### Finding the thickness of a film with (10-10) faces that gives MgTe (wurtzite) the desired band gap

Calculations with HSE06@PBE in GPAW were used to determine at which thickness of a film with (10-10) faces the band gap of MgTe (wurtzite) comes to 3.61 eV, within 0.02 eV. Each structure entered these calculations after a prior relaxation with PBE. Runs are available at 4, 8, 12 and 16 Å and at no other settings, which means the setting in question can only be one of these.

At 8 Å, the first value obtained is 3.24 eV. Since the value is too low and one run cannot indicate the direction, a second calculation is carried out at 12 Å, with a result of 3.19 eV. Since the result moved away from the target, the search turns to the other side, at 4 Å, where the value is 3.60 eV. Since the value is within the tolerance, the search ends at this run, having used three runs in total.

Taken together, the runs described above are summarized below in the order of their execution.

| thickness (Å) | band gap (eV) |
|---|---|
| 8 | 3.24 |
| 12 | 3.19 |
| 4 | 3.60 |